The aim is to identify, among 15 sheets that contain tungsten, a crystal whose electron affinity is 3.880 eV within 0.020 eV. Candidates are calculated sequentially with r2SCAN+D3(BJ), using VASP. For each candidate, the mean nearest-neighbour distance from earlier calculations is given in the following table.

```
candidate,form,mean nearest-neighbour distance (Å)
WSeS,single layer,2.451
W2TeS3,2 layers,2.454
W2MoS6,single layer,2.404
WMo3S8,single layer,2.401
WTeSe,single layer,2.603
Cu2WS4,2 layers,2.251
W2MoSe2S4,single layer,2.428
WMoS4,single layer,2.402
W2SeS3,2 layers,2.424
WMoSe4,2 layers,2.527
WMoSe2S2,3 layers,2.443
WSe2,4 layers,2.531
WMo2Se6,single layer,2.527
WMoTeSe3,2 layers,2.559
W2Se3S,single layer,2.468
```

Among sheets that contain tungsten, a larger mean nearest-neighbour distance has in earlier results mostly gone with a smaller electron affinity, and the choice is made accordingly.

The first candidate is W2MoS6, with a calculated electron affinity of 4.168 eV. With the value too high, the next choice is WMoSe4, whose mean nearest-neighbour distance of 2.527 Å is larger. The calculation gives 3.877 eV. With this result the target of 3.880 eV is met within the tolerance, and the search among the crystals ends here.